For Ta (bcc), we look for the pressure that gives a change in volume per atom of -1.83 % within 0.20 %, using PBEsol calculations in VASP 6.6.1. We restrict the calculations to the settings 4, 8, 12 and 16 GPa, since the setup admits no others.

We begin with a run at 12 GPa. It gives -5.18 %. We are below the target and do not yet know the direction, so we probe 4 GPa. The result is -1.87 %. The result meets the target of -1.83 % within the tolerance, so the search stops here.